Exercise: which of 9 crystals that contain arsenic has a mean nearest-neighbour distance of 2.7111 Å, within 0.0200 Å? The mean nearest-neighbour distance is calculated with PBEsol in Quantum ESPRESSO, one candidate at a time. Known beforehand is the mean atomic mass of every candidate:

| candidate | structure | mean atomic mass (u) |
|---|---|---|
| KHgAs | P6_3/mmc | 105 |
| ZrAs2 | Pnma | 80 |
| Ca3AsBr3 | Pm-3m | 62 |
| Al2CuAsSe2 | I-4m2 | 58 |
| BaNbMnAs2 | I-4m2 | 87 |
| NaSrAs | half-Heusler | 62 |
| Al2BAs3 | Imm2 | 48 |
| Mg3AsP | Pmm2 | 36 |
| Al4InSb2As3 | Cm | 69 |

Guide: in earlier results for crystals that contain arsenic, the mean nearest-neighbour distance is mostly larger where the mean atomic mass is higher.

1. Candidate 1 is Al4InSb2As3, which gives 2.5145 Å.
2. The result is below the target, so we move to a higher mean atomic mass and take ZrAs2, at 80 u. Result: 2.7110 Å.

This is the one looked for. It agrees with 2.7111 Å within the tolerance.